Question: which of the 12 crystals that contain tin reaches a Debye temperature of 226 K, within 10 K? It is answered by calculating one candidate at a time with MACE-MPA-0 in MACE 0.3.16.

Already available for every candidate is its mean atomic mass:

```
candidate   structure  mean atomic mass (u)
Si9Sn             R3m                 37.15
Sr2NbSnO6      P4/mmm                 48.29
Si5SnC6          P31m                 27.60
Zr2Hf3SnO2         C2                108.58
Si5Ge2Sn2C         Cm                 53.51
MgSn2PbO6          R3                 56.49
Hf2SnPbO6      P4/mmm                 77.89
Au2PtSnO4       P-3m1                 96.47
CdSnTeSe          R3m                109.42
KSn2BiO6         C2/m                 58.15
Si8SnC            R3m                 35.54
Ta3Mn3Sn2       P-6m2                118.14
```

Among crystals that contain tin, a higher mean atomic mass has mostly gone with a lower Debye temperature in earlier results, so the search uses this as a guide. For Si5Ge2Sn2C, the first candidate, the calculation gives 328 K. To bring the value down, Hf2SnPbO6 is taken next, since its mean atomic mass is higher (77.89 u). The result is 401 K. With Hf2SnPbO6, the result moved away from the target, which the rule of thumb did not predict. Mean atomic mass is not everything, and the search continues. To bring the value down, Zr2Hf3SnO2 is taken next, since its mean atomic mass is higher (108.58 u). The result is 299 K. Above the target: a higher mean atomic mass is needed, and Ta3Mn3Sn2, at 118.14 u, gives 224 K. This is the crystal that was looked for, so the search ends here.